Which biaxial strain in the (110) plane brings AlP (zinc blende) to the wanted volume per atom

At which biaxial strain in the (110) plane does AlP (zinc blende) reach a volume per atom of 20.41 Å³, within 0.03 Å³? I worked this out with PBEsol calculations in VASP. Keep in mind that the calculations can only be done at -1, -0.5, 0, +0.5 and +1 %.

The run at 0 % came first, with 20.47 Å³.

With the current value too high, and given that stretching a crystal usually gives it more volume, the sensible next step was −0.5 %. It produced 20.33 Å³.

Neither of the adjacent settings −0.5 % and 0 % gets within the tolerance, although 20.41 Å³ lies between what they give. The best of them is 0 %, with 20.47 Å³. By linear interpolation the target would be reached at about −0.21 %, which is not one of the available settings.